Determination of the strain along [11-20] under uniaxial stress that yields a prescribed volume per atom in Mn3Ga2Co6Ge (P-3m1)

The aim is a volume per atom of 11.512 Å³ for Mn3Ga2Co6Ge (P-3m1), with a tolerance of 0.009 Å³. The required strain along [11-20] under uniaxial stress is located by a series of PBE calculations in VASP. The settings considered here are restricted to -4.5, -3, -1.5 and 0 %.

A first calculation at -1.5 % gives 11.624 Å³.

It is known that stretching a crystal usually gives it more volume. With the current value too high, the calculation was therefore repeated at -4.5 %, which yielded 11.512 Å³. This lies within the tolerance, and the search was concluded after two runs.